The aim of this search is a change in volume per atom of −2.392 % within 0.200 % among 14 point defects in crystals that contain tin. The change in volume per atom of each candidate was calculated individually with PBE+D3(BJ) in VASP 6.6.1.

For reference, the candidates and their distance to the site's neighbours, known from earlier calculations, are:

```
candidate  crystal structure                                                              defect  mean distance to neighbours (Å)
PtSnSe3S                P3m1                                          Bi-doped, cell of 24 atoms                             2.95
Hf2SnS6                P-3m1                                          Br-doped, cell of 36 atoms                             2.77
WSnSeS3                 P3m1  As-doped, −1% biaxial strain in the (0001) plane, cell of 24 atoms                             2.58
TiSnSeS3                P3m1                                           P-doped, cell of 24 atoms                             2.46
TiNbSn2S8               P3m1                                          In-doped, cell of 36 atoms                             2.58
TiSn3Se8                C2/m                                                            12.5% Sb                             2.80
Sn5Se9S                 P3m1                                          Sb-doped, cell of 45 atoms                             2.95
PtSn3S8                 C2/m                                          Sb-doped, cell of 24 atoms                             2.93
Ge2Sn                   P3m1                                           P-doped, cell of 24 atoms                             2.56
ZrSnSe2S2               P2/m                       25% Cl, +3% biaxial strain in the (100) plane                             2.79
SnSeS                 P6_3mc                    25% Sb, +1.6% biaxial strain in the (0001) plane                             2.79
HfPtSnSe6               P3m1                                          Ti-doped, cell of 36 atoms                             2.58
TiSnS4                  P2/m                                          Ta-doped, cell of 24 atoms                             2.46
Sn2Se3S                 P3m1                                           N-doped, cell of 24 atoms                             2.22
```

For point defects in crystals that contain tin, earlier calculations show that the change in volume per atom mostly rises with the distance to the site's neighbours: a larger distance to the site's neighbours usually comes with a larger change in volume per atom. This guided my choice. For the first candidate, Bi-doped PtSnSe3S, the calculation gives 2.054 %. Because this is too high, I picked P-doped TiSnSeS3 next, with a smaller distance to the site's neighbours (2.46 Å). The calculation yields −2.329 %. With this result, the crystal meets the target value −2.392 %, and no further candidates were needed.